Choice of the biaxial strain in the (001) plane for a given minimum direct gap of GeC3O8 (C2)

We search for the biaxial strain in the (001) plane that brings the minimum direct gap of GeC3O8 (C2) to 4.42 eV ± 0.01 eV. All runs use optB88-vdW in CP2K 2026.2. Before these calculations, all structures had been relaxed with r2SCAN. The choice of setting is limited to 0, +1.5, +3 and +4.5 %.

We start at 0 %. The result is 4.45 eV. The search started at an end of the range. That result is too high. The remaining settings all lie on one side. We run +3 % next and obtain 4.42 eV. The result meets the target of 4.42 eV within the tolerance. The search ends after two runs.